### Finding a crystal with a set volume per atom among crystals that contain tin

The search covers 9 crystals that contain tin, looking for a volume per atom of 27.33 Å³ within 0.60 Å³. I calculated the volume per atom for one candidate at a time, with LDA in GPAW 26.7.0. What we did know from the start is the mean atomic mass of each crystal:

```
candidate,structure,mean atomic mass (u)
SnC,rock salt,65.36
Si7Sn,P3m1,39.41
SiGeSn2,R3m,84.53
SnPbTe2,R-3m,145.28
SiSn,P-6m2,73.40
Ti2GeSnC2,P3m1,51.85
Hf2SiSnO8,I-4m2,52.65
TiGeSn2O8,Cmm2,40.49
BaSnS2,R-3m,80.04
```

For crystals that contain tin, earlier results suggest a trend: the mean atomic mass and the volume per atom tend to rise together, so those with a higher mean atomic mass mostly have a larger volume per atom. This guides which one to pick.

1. Starting with TiGeSn2O8, the calculated volume per atom is 10.70 Å³.
2. This is less than the target, which points toward a higher mean atomic mass. SiGeSn2, with 84.53 u, gives 26.99 Å³.

That does it: SiGeSn2 gives 26.99 Å³, within range of 27.33 Å³, after two runs in total.